## Tuning the volume per atom of ZnPdO2 (Pmna) by biaxial strain in the (010) plane

Calculations with PBE in SIESTA were used to locate the biaxial strain in the (010) plane at which the volume per atom of ZnPdO2 (Pmna) came to 12.58 Å³, within 0.01 Å³. Only the settings -2, -1, 0, +1 and +2 % were available for the calculations.

At -1 %, the initial run resulted in 12.53 Å³. The value obtained so far was too low. Since stretching a crystal usually gives it more volume, the search moved to 0 %, which gave 12.58 Å³. This met the target of 12.58 Å³ within the tolerance, completing the search after two runs.